# Search among crystals that contain germanium for a target volume per atom

We set out to find which of 14 crystals that contain germanium has a volume per atom of 16.2 Å³, within 0.5 Å³, calculating the volume per atom with rev-vdW-DF2 in VASP for one candidate at a time.

The following table lists the candidates together with their mean atomic mass, known in advance.

```
candidate           mean atomic mass (u)
In4GeC2 (R3m)                         79
Mg2CdGeO4 (P4mm)                      37
CuGeO3 (Pmma)                         37
GePbO2 (Cmc2_1)                       78
Ti2Ge2SnC (P3m1)                      62
GeAs2Te2S2 (R-3m)                     77
YbGePBr (R3m)                         89
Si6GeC7 (R3m)                         23
AlGe2BiS5 (P3m1)                      60
Nb3Pt3Si2GeSn (Pm)                   111
NbGe2SbTe5 (P3m1)                    111
GeSe2 (P6_3/mmc)                      77
Mn3Ge (Pm-3n)                         59
SiGe2C (P3m1)                         46
```

The selection was guided by the trend seen earlier for crystals that contain germanium, in which a higher mean atomic mass mostly comes with a larger volume per atom.

1. Our starting point was Mn3Ge, for which the calculation gave 11.4 Å³.
2. Since the value lay below the target, the next candidate was GePbO2, which has a higher mean atomic mass of 78 u, and its calculation returned 16.5 Å³.

This is the crystal that was sought, so the search ended here after two runs.